The aim is to find which of 11 crystals that contain carbon has a density of states near the Fermi level of 0.251 states/eV per atom, within 0.010 states/eV per atom. The density of states near the Fermi level is calculated with rSCAN in Quantum ESPRESSO, one candidate at a time. Before the calculations, each structure was relaxed with PBE.

The candidates, with their known mean atomic mass:

| candidate | mean atomic mass (u) |
|---|---|
| NbC (zinc blende) | 52.46 |
| TaCr4CN4 (P3m1) | 45.70 |
| TiC (rock salt) | 29.94 |
| NbC (WC type) | 52.46 |
| TaC (P3m1) | 96.48 |
| SiC (WC type) | 20.05 |
| AgAuB4C4 (P2/m) | 39.61 |
| AlNi3C (Pm-3m) | 43.01 |
| MoC2 (P6_222) | 39.99 |
| YC2 (I4/mmm) | 37.64 |
| TaNb4CN4 (P3m1) | 62.06 |

Earlier results for crystals that contain carbon show that those with a higher mean atomic mass mostly have a higher density of states near the Fermi level, which guides the choice.

First, AlNi3C is calculated: 0.393 states/eV per atom.

The result is too high. Next is TiC, whose mean atomic mass is lower (29.94 u), giving 0.129 states/eV per atom.

By a straight line through the two latest results, the target lies near a mean atomic mass of 35.98 u. YC2, at 37.64 u, is nearest and gives 0.248 states/eV per atom.

With the target of 0.251 states/eV per atom met within tolerance, this crystal ends the search. In total, three runs were made.